Finding the pressure that gives SiC (Pnnm) a chosen density

The aim is to find the pressure giving SiC (Pnnm) a density of 3.230 g/cm³, accurate to 0.010 g/cm³. Each run is a PBEsol calculation in GPAW 26.7.0. Only the settings 0, 4, 8, 12 and 16 GPa are available for runs.

The search begins with a run at 0 GPa, giving 3.068 g/cm³. As pressure raises the density, and the result so far is too low, 8 GPa is tried next. It yields 3.180 g/cm³.

A straight line through the last two runs reaches the target at about 11.6 GPa. The nearest available setting is 12 GPa, which gives 3.232 g/cm³. The result lies within the tolerance, which ends the search after three runs.